Among 16 films with (100) faces, we look for a minimum direct gap of 1.88 eV. Anything within 0.20 eV will do. The minimum direct gap comes from PBEsol calculations in VASP, done for one candidate after another. From earlier calculations, we have the following values of mean nearest-neighbour distance.

| candidate | crystal structure | film | mean nearest-neighbour distance (Å) |
|---|---|---|---|
| GaInN2(100) | Pmn2_1 | 10.0 Å | 1.957 |
| Al3In2As5(100) | Imm2 | 8.3 Å | 2.480 |
| Na5Br2Cl3(100) | C2/m | 9.1 Å | 2.755 |
| InBAsP(100) | Pmn2_1 | 3.7 Å | 2.070 |
| ZrSeO(100) | P4/nmm | 5.5 Å | 2.306 |
| Sr2ZrTiO6(100) | I4/m | 8.4 Å | 2.043 |
| BaSrZr2O6(100) | I-42m | 5.8 Å | 2.102 |
| SiO2(100) | I4_1/amd | 3.5 Å | 1.689 |
| AlPO4(100) | I-4 | 5.1 Å | 1.577 |
| GaAlSb2(100) | P-4m2 | 19.6 Å | 2.650 |
| Al4BSb5(100) | Imm2 | 4.2 Å | 2.463 |
| Si5S2O8(100) | – | 10 Å, S at the surface | 1.811 |
| GeSnO4(100) | I-4m2 | 7.8 Å | 1.891 |
| Ga3AsN2(100) | Imm2 | 5.1 Å | 1.989 |
| Sc2TeSe2(100) | I-4m2 | 8.2 Å | 2.604 |
| Ba2CaB2O6(100) | C2/m | 8.4 Å | 1.712 |

Here a rule from films with (100) faces helps. As the mean nearest-neighbour distance goes up, the minimum direct gap mostly goes down in these crystals. We choose accordingly.

First up: GaAlSb2(100). We get a minimum direct gap of 0.68 eV.

With the result below the target, the search moved to Al4BSb5(100), whose mean nearest-neighbour distance is smaller at 2.463 Å, and obtained 1.26 eV.

Fit a straight line to the last two points. The target falls at a mean nearest-neighbour distance of roughly 2.263 Å. We pick ZrSeO(100) (2.306 Å), the nearest one left. We get 0.81 eV.

ZrSeO(100) did not behave as the rule of thumb predicts. Its result lies further from the target. So more than the mean nearest-neighbour distance is at play. On to the next step. To bring the value up, the next candidate has a smaller mean nearest-neighbour distance: InBAsP(100) (2.070 Å). The result is 1.63 eV.

A linear estimate from the last two results points to a mean nearest-neighbour distance near 1.998 Å. The closest remaining candidate is Ga3AsN2(100), with 1.989 Å. Its result is 1.33 eV.

The value for Ga3AsN2(100) went the wrong way. A rule of thumb is only a tendency. Clearly the mean nearest-neighbour distance is not the whole story. We keep searching. Since the value is too low, a crystal with a smaller mean nearest-neighbour distance is chosen next. This is GeSnO4(100), with 1.891 Å, and it gives 1.91 eV.

This crystal is the one we were looking for.